Which of 9 crystals of space group P3m1 has a minimum optical phonon frequency of 66.8 cm⁻¹, within 2.0 cm⁻¹? To find out, we calculate the minimum optical phonon frequency with PET-OMAD-S in UPET 0.3.1, one candidate at a time.

The table below lists the bulk modulus for each candidate, taken from earlier calculations.

```json
[
  {"candidate": "HgZnTe2", "bulk modulus (GPa)": 43.23},
  {"candidate": "Ga3P2N", "bulk modulus (GPa)": 96.14},
  {"candidate": "GaAlAs2", "bulk modulus (GPa)": 67.83},
  {"candidate": "ZnCd2TeS2", "bulk modulus (GPa)": 53.32},
  {"candidate": "Zn2TeS", "bulk modulus (GPa)": 58.85},
  {"candidate": "Ga2InBiP2", "bulk modulus (GPa)": 56.96},
  {"candidate": "VAlC2", "bulk modulus (GPa)": 187.97},
  {"candidate": "W5MoN6", "bulk modulus (GPa)": 293.37},
  {"candidate": "MgCdHgS3", "bulk modulus (GPa)": 57.63}
]
```

For crystals of space group P3m1, earlier results show that the bulk modulus and the minimum optical phonon frequency mostly rise together, so that a higher bulk modulus goes with a higher minimum optical phonon frequency. We used this trend to pick the next candidate.

The calculation for ZnCd2TeS2, the first candidate, gives 33.1 cm⁻¹. The result is below the target. Following the rule of thumb, we turn to a higher bulk modulus and try Ga3P2N (96.14 GPa), which gives 67.1 cm⁻¹. This is the crystal we were looking for, so the search ends here after two runs.